For Zr2HfTiO8 (Pmm2), runs with LDA in GPAW search for the pressure that brings the lattice parameter a to 3.4801 Å, within 0.0020 Å. At settings other than 0, 2.5, 5 and 10 GPa, no runs can be done.

Starting at 0 GPa yields 3.4932 Å. Next is 5 GPa, chosen because pressure usually shortens the lattice parameters and the value so far is too high. It gives 3.4736 Å.

A straight line through the last two runs reaches the target at about 3.3 GPa. The nearest available setting, 2.5 GPa, gives 3.4838 Å. Closest to the target of 3.4801 Å is 2.5 GPa, at 3.4838 Å, but it still lies outside the tolerance, as does the other neighbouring setting. The two settings, 2.5 GPa and 5 GPa, bracket the target. A straight line between their results meets it at about 3.4 GPa.